We searched 15 crystals of space group P-4m2 for a volume per atom of 20.73 Å³ within 0.70 Å³, running LDA in CP2K 2026.2 on one candidate at a time.

Below is the mean atomic mass of each candidate, which was known before the search.

| candidate | mean atomic mass (u) |
|---|---|
| AlIn5Bi6 | 154.6 |
| GaAl3As4 | 56.3 |
| Al6AsP5 | 32.6 |
| SiSn3 | 96.1 |
| Al2SbP | 51.7 |
| AlGa2AsP4 | 45.7 |
| MgMn3Te4 | 87.4 |
| AlAgSe2 | 73.2 |
| Zn6Te5Se | 92.4 |
| Si2GeSn | 61.9 |
| Zn2TeS | 72.6 |
| AlGa3Sb4 | 90.4 |
| B2AsP | 31.9 |
| Na2Ge2Br3Cl3 | 53.7 |
| GeC3 | 27.2 |

For crystals of space group P-4m2, a higher mean atomic mass had mostly come with a larger volume per atom in earlier results, so the search followed that trend.

1. The search began with AlAgSe2, at 23.51 Å³.
2. The value exceeded the target, so we moved to a lower mean atomic mass and took GaAl3As4 (56.3 u), which gave 22.30 Å³.
3. From a straight line through the two latest results, the target lay near a mean atomic mass of 34.4 u. We took Al6AsP5, at 32.6 u, and obtained 20.37 Å³.

The target of 20.73 Å³ was met by Al6AsP5, which gave 20.37 Å³.